# Selecting a crystal from crystals that contain silicon by its minimum direct gap

This search looks among 10 crystals that contain silicon for one whose minimum direct gap is 3.3 eV within 0.2 eV, calculating candidates one by one with RPBE in VASP. All structures had previously been relaxed with PBEsol, a different method from the one used for the properties.

For each candidate, the mean atomic mass is already available, as shown in the following table.

```
candidate,structure,mean atomic mass (u)
ZnSiAs2,I-42d,60.8
SiO2,Pna2_1,20.0
TiSiO4,C2,23.3
Si3N4,P6_3/m,20.0
RuSi,P2_13,64.6
SiGe,Imm2,50.4
Si3Ge5,P3m1,55.9
SiSnSe4,C2,77.1
TiSiGeSnO8,Imm2,32.9
MgSiN2,Pna2_1,20.1
```

Earlier results for crystals that contain silicon show that those with a higher mean atomic mass mostly have a smaller minimum direct gap, and this guided the choice of candidates.

Starting with TiSiGeSnO8, the calculated minimum direct gap is 2.0 eV.

The value falls short of the target, so the next candidate has a lower mean atomic mass. This is SiO2, with 20.0 u, and it gives 5.9 eV.

The straight line through the last two points reaches the target at a mean atomic mass near 28.6 u, and TiSiO4, whose mean atomic mass of 23.3 u is closest among those left, yields 4.0 eV.

Taken together, the results so far and the rule that guided the search place the wanted crystal at a mean atomic mass between 23.3 u and 32.9 u, yet none of the candidates still untried falls in that interval. The closest result came from TiSiO4, at 4.0 eV, and the search ends here after three runs.